Among 9 crystals of space group P-6m2, we seek one with a bulk modulus of 57 GPa to within 7 GPa, calculating the bulk modulus with HSE06 in the unnamed plane-wave code for one candidate at a time.

Earlier calculations provide the mean nearest-neighbour distance for every candidate, as summarised in the following table.

| candidate | mean nearest-neighbour distance (Å) |
|---|---|
| LaAlGa | 2.80 |
| TaRuGe | 2.59 |
| Sr2NiCuSb2 | 2.83 |
| BaSrO2 | 2.63 |
| NbRuGe | 2.59 |
| Ta3MoN4 | 2.20 |
| Sr2NiCuAs2 | 2.67 |
| Sr2NiCuP2 | 2.59 |
| CrMoP2 | 2.35 |

The choice of candidates is guided by the observation, from earlier results for crystals of space group P-6m2, that a larger mean nearest-neighbour distance tends to coincide with a lower bulk modulus.

The first candidate, Ta3MoN4, gives a bulk modulus of 374 GPa. The result is above the target, so LaAlGa, with a larger mean nearest-neighbour distance of 2.80 Å, is calculated next and gives 68 GPa. A linear estimate based on the two latest results gives a mean nearest-neighbour distance of about 2.82 Å. The closest remaining crystal, Sr2NiCuSb2 (2.83 Å), yields 55 GPa. As this matches the target within the tolerance, the crystal sought has been found and the search terminates.